Find the biaxial strain in the (0001) plane for which the density of TaNbP2 (P-6m2) equals 8.80 g/cm³, within 0.01 g/cm³. The calculations use PBEsol and run in VASP. Calculations are available only at 0, +0.75, +1.5 and +2.25 %.

We start at +0.75 %. The result is 8.89 g/cm³. We have a value that is too high. It is known that stretching a crystal usually lowers its density. This points to +1.5 % as the next setting. That run gives 8.81 g/cm³. This value is close enough to the target of 8.80 g/cm³. The search stops here.